We look for the share of Ga replaced by Al that brings the volume per atom of Ga2AsP (P2_1/m) to 22.14 Å³, allowing a tolerance of 0.04 Å³. The calculations use PET-OMAD-S in UPET 0.3.1. Since calculations could be done at 0, 25, 62.5, 75 and 100 % only, the question must be answered among these values.

At 100 %, the starting point, the result is 22.37 Å³. Too high at the outermost setting: the remaining candidates all lie on one side. Moving to 75 %, we obtain 22.13 Å³. We have thus reached 22.14 Å³ within the tolerance, and the search finishes here. If we interpolate between the runs, we find that precisely 22.14 Å³ corresponds to about 76.0 %.